**Target maximum zone-centre phonon frequency without LO shift of Si2Ge (P-3m1): scan in strain along [1-100] under uniaxial stress**

At which strain along [1-100] under uniaxial stress does Si2Ge (P-3m1) reach a maximum zone-centre phonon frequency without LO shift of 487.57 cm⁻¹, within 0.50 cm⁻¹? This is determined by calculations with PBEsol in GPAW. No runs are provided outside the set -2.4, -1.2, 0, +1.2 and +2.4 %.

Starting value: 488.87 cm⁻¹ at 0 %. The result is too high. A second point at -1.2 % is needed to establish the direction. It gives 491.16 cm⁻¹.

A straight line through the last two runs reaches the target at about +0.7 %. The nearest available setting is +1.2 %, which gives 487.43 cm⁻¹. This is within the tolerance, and the search ends.